Finding a suitable minimum direct gap among crystals that contain boron

This example shows how to search 10 crystals that contain boron for a minimum direct gap of 2.34 eV, to within 0.10 eV, by calculating the minimum direct gap of one candidate at a time with PBEsol in VASP. Before we begin, it helps to look at the formation energy of each candidate, known from earlier calculations.

```
candidate           formation energy (eV/atom)
Ba3BPO3 (P6_3/mmc)                     -2.3397
NaMgBO3 (C2/c)                         -2.4820
Al2BSbAs2 (Imm2)                       -0.0936
LiAgB2S4 (I-4)                         -0.5731
BNO4 (I-4)                             -0.8850
Ga2InB2P5 (I-4m2)                      -0.1121
GaB2SbN2 (Cm)                          -0.4316
LuBS3 (R-3c)                           -1.1439
Sc2In2BN5 (R3m)                        -0.4343
VZn2BO6 (R3)                           -1.9904
```

A helpful pattern from earlier results on crystals that contain boron is that a higher formation energy usually comes with a smaller minimum direct gap. We follow it when choosing.

Our first calculation is for Ga2InB2P5, and it gives 0.36 eV. Since the value is too low, we look for a lower formation energy. LuBS3 has -1.1439 eV/atom, and its result is 2.35 eV. This is within the tolerance, so this crystal is the one we were looking for.